For 11 crystals that contain gallium, the formation energy is calculated successively with PET-OMat-S in UPET until one is found with a value of −0.36 eV/atom, within 0.03 eV/atom. Previous calculations have established the mean nearest-neighbour distance of each candidate, and these values are summarized in the table.

\begin{tabular}{lr}
\hline
candidate & mean nearest-neighbour distance (Å) \\
\hline
Ga5InAs3P3 (Pm) & 2.42 \\
Y2GaAg (P4/mmm) & 3.11 \\
GaIn3Sb2As2 (R3m) & 2.69 \\
Al2GaInSeS5 (Pm) & 2.31 \\
Sc2AlGaN4 (Imm2) & 2.09 \\
Ga4Fe (Im-3m) & 2.41 \\
YScGaInN4 (P2/m) & 2.23 \\
V2Ga5 (P4/mbm) & 2.67 \\
BaZn2Ga2 (P4/nmm) & 2.83 \\
Al5GaIn2 (Fmmm) & 2.88 \\
Al2Ga2Sb3As (Amm2) & 2.58 \\
\hline
\end{tabular}

The choice of candidates rests on earlier findings for crystals that contain gallium, according to which their mean nearest-neighbour distances and formation energies mostly increase together.

The search begins with Al2GaInSeS5, for which the calculation gives −0.77 eV/atom.

This result is too low, so a crystal with a larger mean nearest-neighbour distance is taken next: V2Ga5, whose mean nearest-neighbour distance is 2.67 Å. It gives −0.23 eV/atom.

A linear estimate from the last two results puts the target near a mean nearest-neighbour distance of 2.58 Å. Of the candidates still available, Al2Ga2Sb3As, at 2.58 Å, is closest, and its calculation yields −0.20 eV/atom.

The calculation for Al2Ga2Sb3As departs from the target rather than approaching it. This indicates that other factors besides the mean nearest-neighbour distance play a part. The search goes on. Since the value exceeds the target, the search turns to a crystal with a smaller mean nearest-neighbour distance, namely Ga5InAs3P3 (2.42 Å). The result is −0.34 eV/atom.

The value lies within the tolerance of the target, and the crystal sought has been identified after four runs.